Search among point defects in crystals that contain sulfur for a crystal with the wanted change in volume per atom

Candidates come from a set of 13 point defects in crystals that contain sulfur, and HSE06 calculations in the unnamed plane-wave code give the change in volume per atom of each in turn until one reaches -1.3 %, within 0.1 %.

From earlier calculations, the distance to the site's neighbours of every candidate is already known:

```
candidate  crystal structure                      defect  mean distance to neighbours (Å)
In2SeS2               I4_1md  Po-doped, cell of 40 atoms                            2.883
BeCd3S4                P-43m  Se-doped, cell of 32 atoms                            2.285
GeS2                    Fdd2   B-doped, cell of 36 atoms                            1.919
ZnCu2GeS4              I-42m                       5% Cl                            2.545
Ga4CdBi4S                 Cm  Zn-doped, cell of 30 atoms                            2.703
SnS                     Pnma  Ni-doped, cell of 32 atoms                            2.250
CuIrGeS4                Imma  Al-doped, cell of 28 atoms                            2.393
V2AuPdS4               P-3m1  Ta-doped, cell of 32 atoms                            2.402
Mg6Se5S                 C2/m   P-doped, cell of 48 atoms                            2.636
TiS                NiAs type                    12.5% Se                            2.531
BaYCuS3                 Cmcm  Ag-doped, cell of 36 atoms                            2.522
Mg2AlAgS4              I-42m  Cu-doped, cell of 40 atoms                            2.334
Ir3S8                    R-3   O-doped, cell of 33 atoms                            2.145
```

For point defects in crystals that contain sulfur, earlier results indicate that the distance to the site's neighbours and the change in volume per atom mostly rise together. The search therefore picks candidates by their distance to the site's neighbours.

We start with P-doped Mg6Se5S, which gives 0.3 %.

Since the value is too high, the next choice is Se-doped BeCd3S4, with a smaller distance to the site's neighbours of 2.285 Å. The calculation returns 0.9 %.

The result for Se-doped BeCd3S4 moves away from the target, against the rule of thumb, so the distance to the site's neighbours does not decide the outcome alone. The search continues. To bring the result down toward the target, we choose a smaller distance to the site's neighbours: B-doped GeS2 with 1.919 Å, giving -1.4 %.

That identifies the crystal in question, which ends the search after three runs.